I look for the pressure that gives CoCuSi4 (R-3m) a density of 5.01 g/cm³, within 0.01 g/cm³. Method: PET-OMAD-S, run in UPET 0.3.1. My choice is limited to 0, 2, 4 and 8 GPa.

First run, at 0 GPa: 4.87 g/cm³. The value so far is too low. Since pressure raises the density, I moved to 2 GPa, which gave 4.94 g/cm³. From a straight line through the last two runs: about 4.0 GPa. Next run at 4 GPa, the closest I can use. Result: 5.01 g/cm³. That meets the target of 5.01 g/cm³, and I end the search.